Among 9 crystals that contain silicon, one with a maximum zone-centre phonon frequency without LO shift of 171 cm⁻¹ is wanted. Results within 10 cm⁻¹ count as a match. The maximum zone-centre phonon frequency without LO shift comes from PW91 calculations in GPAW, done for one candidate after another. We begin with known values. The following table gives the mean nearest-neighbour distance of each candidate from earlier calculations.

```
candidate     structure  mean nearest-neighbour distance (Å)
RuSi          CsCl type                                2.549
Si3N4             I-43d                                1.759
IrSi          CsCl type                                2.607
PdPtSi     half-Heusler                                2.487
Si2Ge              Imm2                                2.388
NiSi2          fluorite                                2.362
CoSi2          fluorite                                2.327
CoSi          CsCl type                                2.421
NiSi          CsCl type                                2.464
```

The choice of candidate follows earlier results. For crystals that contain silicon, the maximum zone-centre phonon frequency without LO shift mostly falls as the mean nearest-neighbour distance rises.

First, NiSi2 is calculated. The result is 308 cm⁻¹.

Since the value is too high, the search moves to a larger mean nearest-neighbour distance. The next candidate is PdPtSi, with 2.487 Å. It gives 308 cm⁻¹.

The last result is above the target. So I looked for a larger mean nearest-neighbour distance. IrSi has a mean nearest-neighbour distance of 2.607 Å and gives 164 cm⁻¹.

This crystal meets the target. No further candidates need to be checked.